Which biaxial strain in the (001) plane gives LuSc5Ta2O14 (C2) a density of 6.23 g/cm³? We accept results within 0.01 g/cm³. The calculations use UPET 0.3.1 with PET-MAD-S 1.6+D3(BJ). The choice is limited to 0, +1.2, +2.4 and +3.6 %. A run at a setting in between is not possible.

We start at 0 %. The result is 6.43 g/cm³. With the value too high, and knowing that stretching a crystal usually lowers its density, we choose +1.2 %. This run gives 6.33 g/cm³. The linear estimate from the last two runs is about +2.4 %. The closest setting we can use is +2.4 %. There the result is 6.23 g/cm³. This is close enough to 6.23 g/cm³. The search ends after three runs.